**GaInP2 (R3m): matching a target band gap by varying the biaxial strain in the (0001) plane**

We searched for the biaxial strain in the (0001) plane that gave GaInP2 (R3m) a band gap of 1.18 eV, within 0.02 eV. The calculations used HSE06@PBE in GPAW. The geometries came from an earlier relaxation with PBE. The available settings were -2, -1, 0, +1 and +2 %. No others could be used.

First we tried 0 %. That gave 1.24 eV.

This was too high. With one run only, the direction was unknown. A run at +1 % gave 1.14 eV. We stopped here. The neighbours 0 % and +1 % gave results on either side of the target of 1.18 eV, but both fell outside the tolerance. The closer was +1 %, at 1.14 eV. Interpolating linearly between them gave roughly +0.6 %.